Crystals that contain bismuth: search by minimum direct gap

This section searches 15 crystals that contain bismuth for a minimum direct gap of 1.654 eV within 0.080 eV, calculating one candidate after another with HSE06@PBE in GPAW. Structures: relaxed with rev-vdW-DF2 prior to these calculations.

Known mean atomic mass of the candidates:

| candidate | structure | mean atomic mass (u) |
|---|---|---|
| CdBi2Sb2Te7 | P3m1 | 139 |
| GeBi3SbS7 | P3m1 | 87 |
| GeSnBi4S8 | C2/m | 92 |
| GaGe2BiS5 | P3m1 | 65 |
| Ge2BiAsTe5 | P3m1 | 119 |
| Bi2Te2Se | R3m | 150 |
| AgBiHN | R3m | 83 |
| Ca2TaBiO6 | Pmm2 | 57 |
| Bi2TeSe2 | R-3m | 141 |
| AgBiTeCl2 | Cmcm | 103 |
| AgBiNCl | R3m | 92 |
| Bi2TeO2 | R3m | 116 |
| Bi2SeO2 | R3m | 106 |
| Bi2SO2 | R3m | 96 |
| Ge2Bi3SbTe8 | Pm | 137 |

Among crystals that contain bismuth, a higher mean atomic mass has in earlier results mostly gone with a smaller minimum direct gap. The choice of candidates follows this rule.

1. Calculation begins with Ge2BiAsTe5, which gives 0.624 eV.
2. The result falls short of the target. The next candidate has a lower mean atomic mass: AgBiHN (83 u), giving 1.684 eV.

The tolerance is met, and this crystal is the one looked for. The search took two runs.